**Screening of crystals that contain carbon for a target minimum direct gap**

Which of 11 crystals that contain carbon has a minimum direct gap of 3.3 eV within 0.1 eV? Candidates are calculated one after the other with BLYP in VASP.

The following table lists the candidates with their mean atomic masses, which are known beforehand.

\begin{tabular}{lr}
\hline
candidate & mean atomic mass (u) \\
\hline
HfSiC2 (R3m) & 57.65 \\
ZrSiC2 (R3m) & 35.83 \\
Al4CN2O (I-42m) & 20.49 \\
MgCN2 (R-3m) & 16.08 \\
Al4C3 (R-3m) & 20.57 \\
LiGaC (half-Heusler) & 29.56 \\
TiSiC2 (P-4m2) & 24.99 \\
Mg2C3 (C2/m) & 16.93 \\
TiSiC2 (R3m) & 24.99 \\
CuBC4N4 (P-43m) & 17.84 \\
GeSiC2 (R3m) & 31.18 \\
\hline
\end{tabular}

Earlier results show that minimum direct gaps of crystals that contain carbon mostly fall as their mean atomic masses rise. The choice of candidates follows this.

1. The first candidate is GeSiC2. Its minimum direct gap comes out as 3.0 eV.
2. The result falls short of the target. The next candidate has a lower mean atomic mass: LiGaC (29.56 u), which gives 1.4 eV.
3. The result for LiGaC moved away from the target, contrary to the rule of thumb, so the mean atomic mass is not the only factor. The search continues. Since the value is below the target, MgCN2 is chosen next for its lower mean atomic mass of 16.08 u. It yields 4.7 eV.
4. From a straight line through the two most recent results, the target lies at a mean atomic mass of about 21.80 u. The next run is therefore Al4C3 (mean atomic mass 20.57 u), giving 2.3 eV.
5. The linear estimate is a mean atomic mass of about 18.70 u. Among the candidates not yet calculated, CuBC4N4 is closest with 17.84 u. It gives 3.3 eV.

This meets the target of 3.3 eV, so the search ends with this crystal after five runs.